Screening crystals that contain selenium for a set value of band gap

The goal is a crystal with a band gap of 1.7 eV, within 0.1 eV, from among 12 crystals that contain selenium. Each candidate is computed separately using HSE06 in VASP. All structures had been relaxed with PBEsol before these calculations. Known values of mean atomic mass for the candidates are listed below.

```
candidate      structure  mean atomic mass (u)
Al2GaInSe5S           Pm                 66.54
CdSnTeSe            P4mm                109.42
Mg2TeSe            P-4m2                 63.80
AlGaAg2Te2Se2         C2                 90.70
Cd4TeSeS2             Pm                 90.04
TbSe           rock salt                118.95
NaTaSe3              R3c                 88.17
Pb7TeSe6            C2/m                146.56
Zn2TeSe             P3m1                 84.33
ZrHfSnSe6           P3m1                 95.81
CaSc2Te2Se2         P2/m                 77.59
Pb3Te2Se           P-3m1                159.30
```

Previous results for crystals that contain selenium relate the two properties. Those with a higher mean atomic mass mostly have a smaller band gap, and this directs the choice. The search starts with NaTaSe3, which gives 1.1 eV. The value lies below the target. Next comes Mg2TeSe, which has a lower mean atomic mass, namely 63.80 u, and gives 2.8 eV. Joining the last two results by a straight line gives a mean atomic mass of about 79.57 u for the target. CaSc2Te2Se2, whose mean atomic mass is 77.59 u, is the nearest remaining choice and gives 1.2 eV. By a linear estimate from the last two results, the target corresponds to a mean atomic mass near 73.28 u. Al2GaInSe5S, with 66.54 u, is the closest remaining candidate and gives 1.7 eV. The target was 1.7 eV. This crystal meets it within the tolerance, so the search stops here.